For MnBi (NiAs type), the pressure is varied until the density comes within 0.040 g/cm³ of 10.281 g/cm³, with each setting calculated in VASP at the revTPSS level. Runs are restricted to the settings 0, 1.5, 3, 4.5 and 6 GPa.

At 6 GPa, a value of 10.693 g/cm³ is obtained in the first run.

Because pressure raises the density and the current value is too high, 3 GPa is chosen for the next run. It yields 10.307 g/cm³.

With this result inside the tolerance, the search is complete after two runs.